The aim was to find, among 8 crystals of space group P4/mmm that contain hydrogen, one whose effective hole mass is 0.4 mₑ to within 0.1 mₑ. I used PBE in Quantum ESPRESSO 7.5 and calculated one candidate at a time.

For each candidate, the band gap is already known from earlier calculations. I collect these values in the following table.

| candidate | band gap (eV) |
|---|---|
| Na2HCl | 3.288 |
| NaLiH2 | 3.720 |
| ScH2F | 2.213 |
| RbLiH2 | 1.903 |
| CsRbH2 | 2.182 |
| Na2HI | 2.743 |
| BaSrH4 | 0.812 |
| RbKH2 | 2.856 |

I relied on a trend seen in earlier results for crystals of space group P4/mmm that contain hydrogen: where the band gap is larger, the effective hole mass is mostly larger as well. My first calculation was for RbLiH2. The result is 0.7 mₑ. The result lies above the target, so the next candidate was BaSrH4, with a smaller band gap of 0.812 eV. Its result is 0.4 mₑ. This crystal meets the target of 0.4 mₑ, and I ended the search here.